### Mg2GaAgSe4 (Pmn2_1) and biaxial strain in the (010) plane: a step-by-step search for a wanted band gap

In this example we want to find the biaxial strain in the (010) plane at which the band gap of Mg2GaAgSe4 (Pmn2_1) comes to 1.271 eV, within 0.020 eV. We answer this with calculations using PBEsol in GPAW 26.7.0. Only 0, +1.2, +2.4 and +3.6 % are available as settings for the runs, and any answer must be chosen from among them.

A first run at +3.6 % gives us 1.077 eV.

Since the first run sat at the edge of the available settings and its value was too low, all remaining candidates lie on one side. Of these, +1.2 % comes next, and it gives 1.284 eV.

This is close enough to 1.271 eV to count as a match, so no further runs are needed. In total we made two runs.

Interpolating between the calculated points, we estimate that the value would be exactly 1.271 eV at roughly +1.35 %.